The task: find the biaxial strain in its plane at which MoO3 (single layer) has a minimum direct gap of 4.569 eV, within 0.030 eV. We use HSE06@PBE in GPAW for each run. The crystal structures were relaxed beforehand with a different method, PBEsol. Pick from -1.2, 0, +1.2 and +2.4 %. Those are the only settings we can run.

At -1.2 %, the first run gives 3.954 eV. The first run sat at one end of the settings, and the value was too low. There is nowhere to go but the other way. So the next run uses +1.2 %, which gives 4.372 eV.

The linear estimate from the last two runs is about +2.3 %. The nearest setting is +2.4 %. There we get 4.564 eV. This is close enough to the target of 4.569 eV, and we stop after three runs.